The aim here is to find the strain along [110] under uniaxial stress at which the mean nearest-neighbour distance of SnO2 (Fd-3m) reaches 2.099 Å, within 0.001 Å. The calculations use PBEsol in Quantum ESPRESSO. Only the settings -3.6, -2.4, -1.2 and 0 % were available for the calculations.

The first run, at 0 %, gives 2.109 Å.

The value so far is too high. Since stretching a crystal usually moves its atoms apart, the next setting should lie on the side that corrects this, so we try −2.4 %, which gives 2.100 Å. Since the result now agrees with the target within the tolerance, no further runs are needed.